The target was a mean nearest-neighbour distance of 2.3634 Å for Si3Ge (Cm), within 0.0009 Å, reached by varying the strain along [100] under uniaxial stress. The calculations used MACE-MPA-0 in MACE. Runs were possible only at -1.5, -0.75, 0, +0.75 and +1.5 %.

The search started at 0 %, which gave 2.3727 Å. The last value came out too high. As stretching a crystal usually moves its atoms apart, the appropriate side was clear, and -0.75 % produced 2.3679 Å. A linear estimate from the last two runs put the target near -1.45 %. The run at -1.5 %, the closest setting available, gave 2.3633 Å. The tolerance was met at this point, and the search for 2.3634 Å was complete.